Target: a minimum direct gap of 1.037 eV for Al2SbAs (P3m1), within 0.010 eV. Setting varied: biaxial strain in the (0001) plane. Method: mBJ in VASP. The structures used here come from an earlier relaxation with PBEsol. Values are available at -2, -1, 0, +1 and +2 %. Other settings have no entries.

The search begins at 0 %, with a result of 0.975 eV. Too low. A single run gives no direction, so we try +2 %. The result is 0.827 eV. The last two runs give a linear estimate of about -0.8 %. The next run is at -1 %, the nearest available setting. It gives 1.035 eV. This matches the target of 1.037 eV within the tolerance. The search stops after three runs.